Among 11 crystals of space group I4_1/amd, one with a density of 7.2 g/cm³, within 0.2 g/cm³, is sought. Each candidate gets a separate PBEsol calculation in VASP. For guidance, the mean atomic mass of each candidate is given here.

| candidate | mean atomic mass (u) |
|---|---|
| SrLi4N2 | 20 |
| LuVS4 | 59 |
| Ti2N | 37 |
| NaBiTe2 | 122 |
| AuCl | 116 |
| AuF | 108 |
| AuBr | 138 |
| TcO2 | 43 |
| LiInS2 | 46 |
| Sn2O | 84 |
| YInN2 | 58 |

For crystals of space group I4_1/amd, earlier results show mean atomic mass and density mostly rising together. A higher mean atomic mass therefore points to a higher density.

The search starts with TcO2, which gives 5.9 g/cm³. Below the target. Next is LuVS4, whose mean atomic mass is higher at 59 u, giving 4.4 g/cm³. Contrary to the rule, the result for LuVS4 is further from the target. Other factors besides the mean atomic mass play a part, and the search proceeds. A higher mean atomic mass should raise the result, so AuCl (116 u) follows and gives 7.8 g/cm³. The last two results, joined by a straight line, place the target at a mean atomic mass of about 106 u. AuF, at 108 u, is nearest and gives 9.7 g/cm³. The result for AuF moved away from the target, against the rule of thumb, so the mean atomic mass is not all that counts. The search goes on. A lower mean atomic mass should lower the result, so Sn2O (84 u) follows and gives 7.3 g/cm³. This is the crystal the search was looking for.